Calculations with PBE+D3(BJ) in VASP 6.6.1 are used to find the biaxial strain in the (0001) plane that brings the mean nearest-neighbour distance of NbSe2 (CdI2 type) to 2.590 Å, within 0.001 Å. Calculations are available only at the following settings: -3, -2, -1 and 0 %.

The search begins at 0 %, with a result of 2.596 Å.

Because stretching a crystal usually moves its atoms apart and the value so far is too high, -1 % is the setting to try next. It gives 2.590 Å. This is within the tolerance, which ends the search after two runs.